Our question is this: which biaxial strain in the (0001) plane brings the minimum direct gap of ZnSnO3 (R32) to 2.742 eV, to within 0.010 eV? To find out, we run calculations with GLLB-SC in GPAW 26.7.0. Keep in mind that the structures were first relaxed with PBE, and only then were the values calculated with another method. One practical point before we go on: calculations can be done only at -2.4, -1.2, 0, +1.2 and +2.4 %.

For a start, we try 0 %, which gives 2.797 eV. That is too high, and one run alone does not tell us which way to go, so we make a second run at −2.4 %. It gives 2.857 eV. A straight line through the last two runs reaches the target at about +2.2 %. The nearest setting available is +2.4 %, and it gives 2.663 eV. Since the results at 0 % and +2.4 % are on either side of the target, we pick +1.2 %, between the two. This gives 2.738 eV. This result is within the tolerance, and we are done after four runs. Interpolating between the runs, the value would be exactly 2.742 eV at about +1.12 %.